The task is to find, among 12 crystals that contain molybdenum, a crystal with a density of 14.2 g/cm³, give or take 0.2 g/cm³. Calculations with PBEsol, carried out in VASP, are made for one candidate after another. The following table gives the known mean atomic mass of each candidate.

```
candidate  structure  mean atomic mass (u)
V3CrMoN5        P3m1                  37.1
Ba2TiMoS6      P-3m1                  61.1
ReMoO6        P42_12                  47.3
TaWMo2Si8       Pmmm                  65.1
Li2MoGeO6        R-3                  27.8
Ba2ZrMoO6      Fm-3m                  55.8
Ti3Mo3Si5         Cm                  52.0
MgMoH2O5         P-1                  22.5
CrMo3CN3          Pm                  49.2
AgMo3          Pm-3n                  98.9
W3Mo4           C2/m                 133.6
VMo3N4          P2/m                  49.4
```

Among crystals that contain molybdenum, a higher mean atomic mass has mostly gone together with a higher density in earlier results, and the search uses this to decide which candidate to try.

The first candidate is V3CrMoN5, and its density comes out as 7.2 g/cm³.

That result is too low, so a crystal with a higher mean atomic mass comes next: AgMo3, whose mean atomic mass is 98.9 u. It gives 10.6 g/cm³.

Since the value lies below the target, we turn to a crystal with a higher mean atomic mass, namely W3Mo4 with 133.6 u, and obtain 14.3 g/cm³.

This crystal is therefore the one the search was looking for.